**Finding the biaxial strain in the (001) plane that gives BaTiO3 (Amm2) its target minimum direct gap**

At which biaxial strain in the (001) plane does the minimum direct gap of BaTiO3 (Amm2) come to 3.97 eV, within 0.01 eV? We answer this with G0W0@PBE runs in ABINIT 10.8.3. Before these calculations, another method, PBEsol, relaxes the crystal structures. The setup allows runs at -2.4, -1.6, -0.8 and 0 % and at no other settings.

The run at 0 % gives 4.09 eV. The first run sits at an end of the available settings and comes out too high. That leaves settings on one side only. Next is −0.8 %, which gives 4.03 eV. We fit a straight line to the last two runs, which hits the target near −1.60 %. The run at −1.6 %, closest to that, gives 3.97 eV. The result falls within the tolerance, and the search ends.